Finding the biaxial strain in the (0001) plane that gives CrAgTe2 (R3m) a wanted maximum zone-centre phonon frequency without LO shift

The task: find the biaxial strain in the (0001) plane at which CrAgTe2 (R3m) has a maximum zone-centre phonon frequency without LO shift of 214 cm⁻¹, to within 1 cm⁻¹. Each run is a PBE calculation in the unnamed plane-wave code. The choice is limited to 0, +1, +2 and +3 %, the only settings at which runs can be made.

We start at 0 % and get 218 cm⁻¹.
The first result, taken at an end of the range, was too high. That leaves settings on one side only, so we go on with +2 %, which yields 209 cm⁻¹.
From the last two runs, a linear estimate puts the target at about +0.9 %. At +1 %, the nearest available setting, the result is 214 cm⁻¹.
The result is within the tolerance, so no more runs are needed. The search took three runs.